I search for the pressure that gives Al (fcc) a transverse speed of sound of 3.773 km/s (tolerance 0.030 km/s), calculating with PBEsol in VASP. I can only run the calculations at 0, 2.5, 5 and 10 GPa.

At 0 GPa the first run gives 3.583 km/s. The first run already sat at an end of the available settings and gave a value that is too low. Only one direction is left to try. I took 5 GPa, which gives 3.952 km/s. Taking the last two points as a straight line puts the target at roughly 2.6 GPa, so I go to 2.5 GPa, the nearest setting. It gives 3.778 km/s. This is close enough to 3.773 km/s, and the search ends.